The question is which of 9 crystals of three elements has a volume per atom of 13.92 Å³, within 0.20 Å³. The volume per atom is calculated for one candidate at a time with HISS+SOC in the unnamed plane-wave code. The following table gives the mean atomic mass of each candidate, which is already known.

```
candidate  structure  mean atomic mass (u)
CoPdO2          R-3m                    49
GeSn3O8         Cmmm                    46
Ta6CN2         P-31m                   125
CuBSe2         I-42d                    58
AlIn3P4         P3m1                    62
TiNiSi2       Pmn2_1                    41
HfNiSi2       Pmn2_1                    73
MgAs2O6         C2/m                    30
ZrNiSi2       Pmn2_1                    52
```

Guiding the choice is a trend seen in earlier results for crystals of three elements, where a higher mean atomic mass mostly goes with a larger volume per atom. Starting with GeSn3O8, the calculation gives 11.05 Å³. This is too low, so a crystal with a higher mean atomic mass is next: AlIn3P4, with 62 u. It gives 23.91 Å³. From a linear estimate through the last two results, the target lies near a mean atomic mass of 50 u. The closest remaining candidate is CoPdO2, at 49 u, which gives 10.07 Å³. Linear estimation from the last two results suggests a mean atomic mass of about 53 u. With 52 u, ZrNiSi2 is the nearest candidate left. It yields 14.03 Å³. Thus the crystal being looked for is found after four runs.